In this example we search 14 crystals that contain oxygen for a band gap of 3.15 eV, allowing 0.20 eV, and we calculate the band gap of one candidate at a time with PBE+D3(BJ) in Quantum ESPRESSO 7.5.

Earlier calculations provide the volume per atom for each of the candidates, and we collect these values in the table that follows.

| candidate | structure | volume per atom (Å³) |
|---|---|---|
| AuO2 | I4_1/amd | 14.0 |
| KBiO2 | P4mm | 17.4 |
| GeO2 | rutile | 9.6 |
| NaGaH4O4 | P2/m | 8.9 |
| H3OF | Pnma | 8.3 |
| BaO2 | I4/mmm | 16.8 |
| SeO2 | Pmc2_1 | 14.7 |
| CdGeCl2O2 | Pmm2 | 17.5 |
| PbO | Pbcm | 19.4 |
| Ca2O | R-3m | 20.9 |
| MgO | rock salt | 9.3 |
| AlBiO3 | R3m | 11.2 |
| Al2SnPbO6 | P-3m1 | 12.3 |
| AlHO2 | Cmc2_1 | 8.0 |

Our choice is guided by earlier results for crystals that contain oxygen, in which a larger volume per atom mostly went along with a smaller band gap. Beginning with KBiO2, we find a band gap of 0.79 eV. As the last result is too low, we pick Al2SnPbO6, whose volume per atom of 12.3 Å³ is smaller, and find 0.00 eV. The result for Al2SnPbO6 moved away from the target, against the rule of thumb, so the volume per atom is evidently not all that counts. We nevertheless continue the search. To raise the result, a candidate with a smaller volume per atom is selected: AlHO2 (8.0 Å³), giving 5.45 eV. The straight line through the two most recent results reaches the target at a volume per atom of about 9.8 Å³. Choosing the nearest remaining crystal, GeO2 with 9.6 Å³, we find 1.42 eV. If we draw a straight line through the last two results, the target falls at a volume per atom of roughly 8.9 Å³. The closest remaining candidate is NaGaH4O4, at 8.9 Å³, which yields 3.09 eV. The result lies close enough to the target of 3.15 eV, and this crystal is therefore the one sought.